Calculations with PBEsol in FLEUR MaX-R8.1 are carried out at several settings of strain along [100] under uniaxial stress in order to determine where the band gap of SiO2 (rutile) reaches 4.944 eV, within 0.006 eV. The atomic positions and cell parameters were fixed at the result of a preceding relaxation with PBE. Calculations are available only at the following settings: -1.6, -0.8, 0, +0.8 and +1.6 %.

Starting at 0 %, the value obtained is 4.993 eV.

This is too high. Since a single run does not show in which direction to move, a second run is made at -0.8 %, giving 5.035 eV.

A linear estimate based on the last two results places the target near +0.93 %. The run is made at the closest available setting, +0.8 %, and yields 4.956 eV.

The change was in the correct direction but insufficient. Continuing to +1.6 % gives 4.925 eV.

The workflow reports no setting within the tolerance. The target of 4.944 eV falls between the results for the adjacent settings +0.8 % and +1.6 %. The smaller deviation occurs at +0.8 %, which gives 4.956 eV, and a straight-line interpolation between the two results reaches the target at about +1.11 %.